Target film height of NiCl2 (single layer) by varying the biaxial strain in its plane

Using the unnamed code and PBEsol, we sought the biaxial strain in its plane at which the film height of NiCl2 (single layer) comes to 2.61 Å, with a tolerance of 0.01 Å. No setting other than -1.2, 0, +1.2 and +2.4 % can be run.

The run at 0 % comes first and gives 2.57 Å. This falls short of the target, but a single run cannot show the direction. At +1.2 %, the second run yields 2.54 Å. A linear estimate from the last two runs puts the target at about −1.6 %, so we run the closest setting, −1.2 %, and get 2.61 Å. That is within tolerance, so no further run is needed. The search took three runs.